The question is at which biaxial strain in the (001) plane the density of ZnPdRuPb (P4mm) reaches 12.24 g/cm³, within 0.02 g/cm³. I answered it with PBEsol calculations in the unnamed plane-wave code. We can only run the calculations at -1.6, -0.8, 0, +0.8 and +1.6 %.

Starting at +0.8 % gives 12.33 g/cm³. The value so far is too high. Since stretching a crystal usually lowers its density, the next run was +1.6 %, which gave 12.23 g/cm³. That is within the tolerance of the target, so the search ends here.